For Th2CeO6 (Immm), the strain along [001] under uniaxial stress giving a transverse strain of 0.27 % within 0.05 % is searched for, using PBEsol as implemented in the unnamed plane-wave code. The settings considered here are restricted to -1.6, -0.8, +0.8 and +1.6 %.

Starting at −1.6 %, the calculation gives 0.52 %. It is known that a crystal that is stretched in one direction usually shrinks across it. With the current value too high, the calculation was therefore repeated at −0.8 %, which yielded 0.26 %. This lies within the tolerance, and the search was concluded after two runs. An exact value of 0.27 % would correspond, by interpolation between the runs, to roughly −0.831 %.